## ZnSe (zinc blende): band gap against biaxial strain in the (111) plane

This run series determines the biaxial strain in the (111) plane at which the band gap of ZnSe (zinc blende) reaches 1.04 eV, within 0.01 eV. Each run is a PBE calculation in VASP 6.6.1. Runs are possible only at the following settings: -1, 0, +1 and +2 %.

The first run is at 0 %. It gives 1.15 eV. This value is too high. A single run does not show which direction lowers it. A second run is therefore made at +2 %. It gives 0.94 eV. The linear estimate through the two latest points is +1.0 %. Rounded to an available setting, this is +1 %. The calculation there gives 1.04 eV. This meets the tolerance. The workflow ends the search.

The table that follows gives all runs in the sequence in which they were carried out.

| strain (%) | band gap (eV) |
|---|---|
| 0 | 1.15 |
| 2 | 0.94 |
| 1 | 1.04 |